### Finding the pressure that sets the density of Si3N4 (I-43d)

This search finds the pressure for which the density of Si3N4 (I-43d) equals 3.44 g/cm³ within 0.01 g/cm³. Calculations: SevenNet-l3i5, SevenNet 0.13.0. The available settings are 0, 2, 4, 6 and 8 GPa. No other settings can be run.

At 0 GPa, the first run gives 3.41 g/cm³. So far the result is too low. We know that pressure raises the density. This points to 2 GPa, which gives 3.44 g/cm³. That matches 3.44 g/cm³ within the tolerance, and the search is done.